Which thickness of a film with (110) faces gives InN (rock salt) a mean nearest-neighbour distance of 2.266 Å, to a tolerance of 0.003 Å? Runs with PBEsol in the unnamed code settle the question. The settings open to calculation are restricted to 6.6, 11.5, 16.5 and 21.4 Å.

At 21.4 Å, the starting point, the result is 2.287 Å. At the extreme setting used first, the value was too high. This leaves only the settings on one side to be tried. The run at 16.5 Å gives 2.275 Å.

Since the last step helped but fell short, the setting is taken further, to 6.6 Å, where the result is 2.211 Å. The target falls between the results at 6.6 Å and 16.5 Å. The setting 11.5 Å lies between them, and there the result is 2.268 Å. The result meets the target within the tolerance, and the search stops here, after four runs.

The following table gives every run, in the sequence in which it was performed.

```
thickness (Å)	mean nearest-neighbour distance (Å)
21.4	2.287
16.5	2.275
6.6	2.211
11.5	2.268
```